Here the search runs over crystals, not settings: 10 crystals of space group I4_1/amd, each calculated in turn with PBEsol in the unnamed plane-wave code, until one has a maximum zone-centre phonon frequency without LO shift of 513 cm⁻¹ within 20 cm⁻¹.

Each candidate's mean atomic mass is already available:

```
candidate  mean atomic mass (u)
Li2ZnO4                      20
La2BiTe                     154
HfNbC2                       74
Sn                          119
LuAgS2                       87
HfCuN2                       68
HfSiO4                       45
CaAg2O2                      58
SrAg2O2                      67
BaCu2O2                      59
```

Among crystals of space group I4_1/amd, a higher mean atomic mass mostly goes with a lower maximum zone-centre phonon frequency without LO shift, according to earlier results. This helps us choose.

The calculation for HfSiO4, the first candidate, gives 1007 cm⁻¹.

This lies above the target. A crystal with a higher mean atomic mass comes next, namely LuAgS2 (87 u), and the result is 297 cm⁻¹.

A straight line through the last two results puts the target at a mean atomic mass of about 74 u. Of the crystals left, HfNbC2 (74 u) comes nearest, and it gives 622 cm⁻¹.

Here the search finds nothing. Going by the results and by the rule that guided the search, the mean atomic mass of the wanted crystal should lie between 74 u and 87 u. No untried candidate has a mean atomic mass in that range. Of all results, the one for HfNbC2 came closest, at 622 cm⁻¹.